This page records a search for the biaxial strain in the (110) plane at which the density of InSb (zinc blende) comes to 5.61 g/cm³, with a tolerance of 0.01 g/cm³. All runs use HSE06 in VASP 6.6.1. Only the settings -1, 0, +1 and +2 % are available for runs.

At +2 %, the first value obtained is 5.45 g/cm³.
So far the result is too low, and we know that stretching a crystal usually lowers its density. That points to 0 % as the next setting. It gives 5.61 g/cm³.
That meets the target: at 0 %, the value is 5.61 g/cm³, close enough to 5.61 g/cm³, after two runs in all.